At which strain along [0001] under uniaxial stress does the basal-plane product of resistivity and mean free path of CuPt (R-3m) reach 6.746 ×10⁻¹⁶ Ω m², within 0.010 ×10⁻¹⁶ Ω m²? This was determined by PBEsol calculations in Quantum ESPRESSO. The available settings are limited to 0, +1.5, +3 and +4.5 %.

The first run, at 0 %, gives 6.610 ×10⁻¹⁶ Ω m².

With the first run at the outermost setting and its value too low, only settings on the opposite side are left to consider. The next run, at +1.5 %, gives 6.669 ×10⁻¹⁶ Ω m².

The last two runs, joined by a straight line, point to approximately +3.5 %. At +3 %, the closest available setting, the value is 6.752 ×10⁻¹⁶ Ω m².

This agrees with the target of 6.746 ×10⁻¹⁶ Ω m² within the tolerance, and the search ends after three runs.